## Finding the biaxial strain in the plane normal to [001] that gives NaF (rock salt) a chosen volume per atom

Our goal: tune the biaxial strain in the plane normal to [001] until the volume per atom of NaF (rock salt) comes to 12.39 Å³, to within 0.04 Å³. Each run is a PBEsol calculation done in the unnamed plane-wave code. Keep in mind that runs are possible only at -3, -2, -1.5, -1, -0.5, 0, +1, +1.5, +2.5 and +3 %, and at no other setting.

Starting at -2 %, we get 12.02 Å³. Here the physics tells us where to go: stretching a crystal usually gives it more volume. Our value is too low, so we step to +1 % and get 12.59 Å³. From the last two runs, a linear estimate says about -0.05 %. We go to 0 %, as close as we can get, and the result is 12.40 Å³. Close enough, so no further runs are needed.